Candidates: 10 crystals that contain gallium. Wanted: a minimum direct gap of 1.4 eV, tolerance 0.1 eV. The minimum direct gap is computed candidate by candidate with PBE in ABINIT 10.8.3.

Earlier calculations give the formation energy for every candidate. These values are listed here.

```json
[
  {"candidate": "Ba2TaGaO6", "structure": "P4/mmm", "formation energy (eV/atom)": -2.663},
  {"candidate": "AlGa4InN6", "structure": "P3m1", "formation energy (eV/atom)": -0.474},
  {"candidate": "Al2GaIn2P5", "structure": "Cm", "formation energy (eV/atom)": -0.417},
  {"candidate": "Al5GaN6", "structure": "P31m", "formation energy (eV/atom)": -1.254},
  {"candidate": "AlGaIn2O6", "structure": "P-6m2", "formation energy (eV/atom)": -1.933},
  {"candidate": "GaAl3N4", "structure": "P3m1", "formation energy (eV/atom)": -1.165},
  {"candidate": "Al3Ga2InP6", "structure": "P31m", "formation energy (eV/atom)": -0.489},
  {"candidate": "Zn2Al3GaO8", "structure": "Cm", "formation energy (eV/atom)": -2.217},
  {"candidate": "AlGa5As5P", "structure": "P3m1", "formation energy (eV/atom)": -0.368},
  {"candidate": "ZnGa2O4", "structure": "spinel", "formation energy (eV/atom)": -1.743}
]
```

Earlier results for crystals that contain gallium show a trend. Those with a higher formation energy mostly have a smaller minimum direct gap. This guides the choice of the next candidate.

1. Candidate 1 is AlGa5As5P. The calculated minimum direct gap is 0.5 eV.
2. Too low. So the next pick has a lower formation energy. Al5GaN6, with -1.254 eV/atom, gives 3.6 eV.
3. Linear estimate: formation energy about -0.625 eV/atom. Closest left: Al3Ga2InP6, at -0.489 eV/atom. Value: 1.6 eV.
4. Drawing a straight line through the last two results gives a formation energy of about -0.412 eV/atom. Al2GaIn2P5, at -0.417 eV/atom, is the nearest candidate left. Its result is 1.5 eV.

This is the crystal that was looked for. The search ends here.